The goal is to find the biaxial strain in the (001) plane that gives GaIn2As2P (Cm) an in-plane stress of -1.2 GPa, within 0.2 GPa. Calculations with r2SCAN+D4 in the unnamed plane-wave code are used for this. The set of possible settings is -2, -1, +1 and +2 %, and no others can be run.

I started at +1 %. This gives 1.1 GPa. So far the result is too high. Since more stretching needs more tensile stress, the next setting should be -1 %. The run with -1 % gives -1.2 GPa. This value is close enough to -1.2 GPa. No further runs are needed.